This entry seeks the pressure at which AlCo (CsCl type) has a Fermi velocity of 3.240 ×10⁵ m/s. A deviation of 0.010 ×10⁵ m/s is accepted. The runs use LDA in CP2K. Only the settings 0, 3, 6, 9 and 12 GPa are available for runs.

Starting at 0 GPa gives a value of 3.068 ×10⁵ m/s.
The opening run used the extreme setting at one end. Its value lay below the target. The remaining candidates all lie on one side of it. Of these, 6 GPa comes next. It yields 3.182 ×10⁵ m/s.
A straight line through the last two runs reaches the target at about 9.1 GPa. The nearest available setting is 9 GPa. It gives 3.236 ×10⁵ m/s.
This value counts as a match for the target of 3.240 ×10⁵ m/s. The search ends here.